At which biaxial strain in the (001) plane does the volume per atom of Al2B3N5 (Cm) reach 8.49 Å³, within 0.03 Å³? We answer this with PBE calculations in VASP. Runs are possible only at -4.5, -3, -1.5 and 0 %.

At -1.5 %, the first run gives 8.70 Å³. The value so far is too high. Since stretching a crystal usually gives it more volume, the next setting is -4.5 %. It gives 8.24 Å³.

A linear estimate from the last two runs puts the target near -2.9 %. We run at -3 %, the closest setting, and get 8.47 Å³. The result meets the target of 8.49 Å³ within the tolerance. The search ends after three runs.